Calculations with PBE+U in VASP were used to determine the biaxial strain in the (100) plane at which the maximum atomic spin moment of Sr3Ni2O5 (Immm) reaches 0.904 μB, within 0.010 μB. The crystal structures had been relaxed with PBE before these calculations. No settings other than -2.4, -1.2, 0, +1.2 and +2.4 % were considered in the calculations.

The first run, at 0 %, gives 1.074 μB. The result lies above the target. To find the direction, a second run is performed at -1.2 %, which yields 1.118 μB.

As the last step led away from the target, +1.2 % is tried instead, on the other side, giving 0.906 μB. This value lies within the tolerance, so the search was concluded after three runs.